For Ti2NbVO8 (Cmm2), the strain along [010] under uniaxial stress giving a density of 4.66 g/cm³ within 0.01 g/cm³ is sought through PBE calculations in Quantum ESPRESSO. Runs are available at 0, +1.2, +2.4 and +3.6 % and at no intermediate values.

At +3.6 %, the initial calculation yields 4.53 g/cm³. The value so far is too low. Since stretching a crystal usually lowers its density, the next run uses +2.4 % and gives 4.57 g/cm³. The linear estimate from the last two runs is about -0.3 %. At 0 %, nearest to it, the result is 4.66 g/cm³. Since this matches the target of 4.66 g/cm³ within the tolerance, no further runs are needed.